### Volume per atom of ZrTiN2 (P4/mmm) as a function of biaxial strain in the (100) plane

For ZrTiN2 (P4/mmm), the biaxial strain in the (100) plane is sought at which the volume per atom equals 11.324 Å³, with a tolerance of 0.020 Å³. The values are obtained from calculations with MACE-MPA-0 in MACE 0.3.16. Calculations can be performed only at the following settings: 0, +0.75, +1.5 and +2.25 %.

The search begins at 0 %, where the result is 11.128 Å³. It is known that stretching a crystal usually gives it more volume. As the value at this stage is too low, the search proceeds to +0.75 %, which gives 11.226 Å³.

A straight line through the last two runs reaches the target at about +1.50 %. The nearest available setting is +1.5 %, which gives 11.326 Å³. The result is therefore close enough to the target of 11.324 Å³, and the search ends after three runs.